## Which of the crystals that contain silicon reaches the wanted mean nearest-neighbour distance

This search goes through 13 crystals that contain silicon to find a mean nearest-neighbour distance of 2.45 Å, within 0.03 Å. One candidate is calculated at a time, using SevenNet-l3i5 in SevenNet 0.13.0.

The candidates and their known mean atomic masses are as follows.

```
candidate,structure,mean atomic mass (u)
CaCu2Si2,I4/mmm,45
NiPtRu2Si8,R3m,57
NiRuSi,half-Heusler,63
Si9Sn7,R3m,68
Si5Ge6Sn,Cm,58
Sr2SiGeO6,P4/mmm,37
Ta2NbSi9C12,P31m,35
Ce4Fe2IrRuSi4,I-42m,90
RuWSi3Ge,P4mm,74
Ir8Si7Ge,R3,113
HfSiGe2O8,P2,40
NbSi4Ge2C3,P3m1,39
SiGe3,P6_3mc,61
```

In crystals that contain silicon, as earlier results show, the mean nearest-neighbour distance mostly rises with the mean atomic mass: a higher mean atomic mass goes with a larger mean nearest-neighbour distance. This guides the search.

The first calculation, for HfSiGe2O8, gives 1.84 Å. The value lies below the target, so the next candidate needs a higher mean atomic mass. Ce4Fe2IrRuSi4, with 90 u, gives 2.60 Å. By a linear estimate from the last two results, the target lies near a mean atomic mass of 80 u. The closest candidate left is RuWSi3Ge (74 u). It gives 2.63 Å. The result for RuWSi3Ge moved away from the target, against the rule of thumb. So the mean atomic mass is not all that counts. The search goes on. Since the value is too high, Si5Ge6Sn is chosen next for its lower mean atomic mass, 58 u. It gives 2.44 Å. The result meets the target value 2.45 Å. This crystal is the one sought, found after four runs.